The volume per atom across crystals of two elements: a search for a set value

The aim is to identify, among 12 crystals of two elements, a crystal whose volume per atom is 22.27 Å³ within 0.60 Å³. Candidates are calculated sequentially with PBE, using the unnamed plane-wave code. Known values of the mean atomic mass are available for all candidates and are given in the following table.

| candidate | structure | mean atomic mass (u) |
|---|---|---|
| In3As | Im-3m | 104.8 |
| PbSb3 | Cu3Au type | 143.1 |
| Si2O | Fmmm | 24.1 |
| Si5N3 | P-3m1 | 22.8 |
| Ca3Ge | Cu3Au type | 48.2 |
| Si2Ge | CdI2 type | 42.9 |
| GaSi | P4/mmm | 48.9 |
| Zr2Ti | cubic Laves | 76.8 |
| WSi2 | Fddd | 80.0 |
| Cu4W | P6/mmm | 87.6 |
| Ge3P4 | Fm-3m | 48.8 |
| NbAs | P3m1 | 83.9 |

Within crystals of two elements, earlier results associate a higher mean atomic mass mostly with a larger volume per atom, which guides the choice. Starting with In3As, the calculated volume per atom is 26.69 Å³. This is above the target, so a crystal with a lower mean atomic mass is taken next: Zr2Ti, with a mean atomic mass of 76.8 u. It gives 22.09 Å³. The result agrees with the target of 22.27 Å³ within the tolerance, and this crystal is therefore the one that was sought.